Using PBEsol in the unnamed plane-wave code, we searched among 13 crystals of four elements for one whose minimum direct gap is 0.837 eV, allowing a deviation of 0.100 eV, and calculated the candidates one by one. The following table lists the candidates together with their mean atomic mass, known in advance.

<table>
<tr><th>candidate</th><th>structure</th><th>mean atomic mass (u)</th></tr>
<tr><td>Y2AlGa2N5</td><td>I-4m2</td><td>41.43</td></tr>
<tr><td>LiPTeO6</td><td>Imma</td><td>29.06</td></tr>
<tr><td>SrCuSeF</td><td>P4/nmm</td><td>62.28</td></tr>
<tr><td>BaSrMg4Sb4</td><td>P2/m</td><td>80.92</td></tr>
<tr><td>Cs2NaInF6</td><td>Fm-3m</td><td>51.76</td></tr>
<tr><td>Mg2Zn3CdO6</td><td>P3m1</td><td>37.76</td></tr>
<tr><td>TiZnCu2S4</td><td>I-42m</td><td>46.07</td></tr>
<tr><td>Mg2Zn5Te6S</td><td>R3m</td><td>83.80</td></tr>
<tr><td>Zn5Cd2Te6S</td><td>R3m</td><td>96.38</td></tr>
<tr><td>LuScTa2O8</td><td>Cm</td><td>59.15</td></tr>
<tr><td>LuZr2AlO7</td><td>Imma</td><td>45.13</td></tr>
<tr><td>Ga2Cu2Te3S</td><td>C2</td><td>85.17</td></tr>
<tr><td>Zr3PbO4F6</td><td>Fm-3m</td><td>47.06</td></tr>
</table>

Since earlier work on crystals of four elements found that a higher mean atomic mass usually accompanies a smaller minimum direct gap, the candidates were chosen with this in mind. A first calculation, for Y2AlGa2N5, yielded a minimum direct gap of 1.286 eV. Since the value lay above the target, the next candidate was Zr3PbO4F6, which has a higher mean atomic mass of 47.06 u, and its calculation returned 3.469 eV. The value for Zr3PbO4F6 went the wrong way, contrary to the rule we had assumed, so other influences besides the mean atomic mass must play a part. We kept searching. Since the value lay above the target, the next candidate was Mg2Zn5Te6S, which has a higher mean atomic mass of 83.80 u, and its calculation returned 0.717 eV. Drawing a straight line through the two most recent results points to a mean atomic mass of roughly 82.20 u. Among the candidates left, BaSrMg4Sb4 lies closest, at 80.92 u, and its calculation returned 0.834 eV. With this result the sought crystal had been found, and no further candidates were examined.